This section identifies which of 8 crystals of four elements has a band gap of 1.74 eV, within 0.07 eV. The band gap is calculated for one candidate at a time with PBEsol in Quantum ESPRESSO. Earlier calculations give the formation energy of each candidate, as listed in the following table.

| candidate | formation energy (eV/atom) |
|---|---|
| GaB2SbN4 (Amm2) | -0.0352 |
| SrTiIn2O6 (R32) | -2.0734 |
| LiTi2BiO6 (R3) | -2.5165 |
| YAl2GaN4 (C2/m) | -1.0554 |
| Ge2Sn2Se3S (R-3m) | -0.3340 |
| Mn2CoNi4Pd (Pmmm) | -0.0409 |
| Al4As2PN (R3m) | -0.4423 |
| SiGe2SnO8 (Pm) | -1.9479 |

For crystals of four elements, previous results show a smaller band gap in most cases where the formation energy is higher. This relation directs the search.

1. LiTi2BiO6 is taken first and gives 2.69 eV.
2. Since the result is too high, SiGe2SnO8 is chosen next for its higher formation energy (-1.9479 eV/atom). Its calculation yields 1.73 eV.

This crystal is therefore the one sought, and the search ends.